Screening crystals that contain nitrogen for a target band gap

The task is to identify, among 10 crystals that contain nitrogen, one with a band gap of 3.53 eV within 0.20 eV. Calculations with r2SCAN in Quantum ESPRESSO are carried out for one candidate at a time. Prior to these calculations, the crystal structures had been relaxed with PBE.

The table below gives the known mean atomic mass for every candidate.

```
candidate  structure  mean atomic mass (u)
AlN         P6_3/mmc                 20.49
RuMoN2        Cmc2_1                 56.26
PdCu3N         Pm-3m                 62.21
H4NF          P6_3mc                  6.17
MgSiN2        Pna2_1                 20.10
YN          P6_3/mmc                 51.46
NbMoCN          P3m1                 53.72
AlN         wurtzite                 20.49
HfMo2N3        P-3m1                 68.74
ScAlN2          P3m1                 24.99
```

The choice among the candidates draws on earlier results for crystals that contain nitrogen, in which those with a higher mean atomic mass mostly have a smaller band gap. The first candidate is AlN (wurtzite), whose band gap comes out as 4.53 eV. The last result is too high, so a crystal with a higher mean atomic mass was taken next: YN, with a mean atomic mass of 51.46 u. It gave 1.12 eV. The last two results, taken on a straight line, point to a mean atomic mass of approximately 29.57 u. This is best matched among the remaining crystals by ScAlN2, with 24.99 u. The result was 3.59 eV. This identifies the crystal sought, and no further candidates need to be examined.